# A crystal with a prescribed transverse speed of sound from among crystals of space group Fm-3m

Among 14 crystals of space group Fm-3m, I looked for one with a transverse speed of sound of 2.5 km/s within 0.1 km/s, calculating the transverse speed of sound with PBEsol in VASP for one candidate at a time. The following table gives the previously calculated mean nearest-neighbour distance for each candidate.

<table>
<tr><th>candidate</th><th>mean nearest-neighbour distance (Å)</th></tr>
<tr><td>Ba2NbSnO6</td><td>2.2031</td></tr>
<tr><td>Mg2RuH6</td><td>1.8188</td></tr>
<tr><td>Ba2ZrTiO6</td><td>2.1699</td></tr>
<tr><td>NbW3</td><td>2.7527</td></tr>
<tr><td>Fe3W</td><td>2.4952</td></tr>
<tr><td>Cs2MoCl6</td><td>2.6467</td></tr>
<tr><td>Ba2TaRuO6</td><td>2.1723</td></tr>
<tr><td>Ba2TiMnO6</td><td>2.1047</td></tr>
<tr><td>Cs2CdPbCl6</td><td>2.8658</td></tr>
<tr><td>Rb2ZrCl6</td><td>2.7053</td></tr>
<tr><td>CrW3</td><td>2.6716</td></tr>
<tr><td>ZnPt6Sn</td><td>2.7880</td></tr>
<tr><td>SrYPb6</td><td>3.4420</td></tr>
<tr><td>FeNi6Pt</td><td>2.5107</td></tr>
</table>

Within crystals of space group Fm-3m, earlier calculations show that the transverse speed of sound mostly moves against the mean nearest-neighbour distance, such that a larger mean nearest-neighbour distance means a lower transverse speed of sound. The search followed this trend.

The first candidate was Ba2TiMnO6, for which I obtained a transverse speed of sound of 4.2 km/s. The value exceeds the target. I therefore chose a candidate with a larger mean nearest-neighbour distance, namely ZnPt6Sn (2.7880 Å), and obtained 2.1 km/s. A linear estimate from the last two results places the target near a mean nearest-neighbour distance of 2.6578 Å. The nearest remaining candidate is Cs2MoCl6, with 2.6467 Å, which gave 1.2 km/s. The calculation for Cs2MoCl6 departs from the rule of thumb, moving away from the target. Other factors besides the mean nearest-neighbour distance evidently play a role. I proceeded with the search. Since the result is below the target, the next candidate was Ba2ZrTiO6, with a smaller mean nearest-neighbour distance of 2.1699 Å. This gave 4.1 km/s. A straight line through the last two results puts the target at a mean nearest-neighbour distance of about 2.4330 Å. Of the remaining candidates, Fe3W comes closest, at 2.4952 Å, and it gave 2.5 km/s. This agrees with 2.5 km/s within the tolerance, so no further candidates needed to be examined.